## Tuning the density of Sr2TiNbO6 (I4/m) by biaxial strain in the (001) plane

Runs with SevenNet-0 in SevenNet are used to find the biaxial strain in the (001) plane at which Sr2TiNbO6 (I4/m) reaches a density of 5.28 g/cm³. A deviation of up to 0.01 g/cm³ is accepted. Runs are possible only at 0, +1, +2 and +3 %.

A run at 0 % comes first. It gives 5.30 g/cm³.
The current value is too high. The next setting follows from physics, because stretching a crystal usually lowers its density. We choose +1 %. It yields 5.24 g/cm³.
Between 0 % and +1 % the result passes the target of 5.28 g/cm³. Still, neither setting comes within the tolerance. We report 0 %, with 5.30 g/cm³, as the closest. The target would be reached at about +0.3 % on a straight line between them.